The aim is to find the strain along [001] under uniaxial stress at which the uniaxial stress of Ba2HfTiO6 (P4/mmm) comes to −4.5 GPa, within 0.4 GPa. Calculations with PBEsol in the unnamed code are used for this. The runs are restricted to the settings -1.5, -0.75, +0.75 and +1.5 %. Intermediate values cannot be computed.

At −0.75 %, the first calculation yields −2.3 GPa. As more stretching needs more tensile stress, and the present result is too high, the setting −1.5 % lies on the appropriate side. Its run gives −4.7 GPa. The result lies within the tolerance of the target value, so the search is complete after two runs. By interpolation between the runs, the exact value of −4.5 GPa corresponds to about −1.438 %.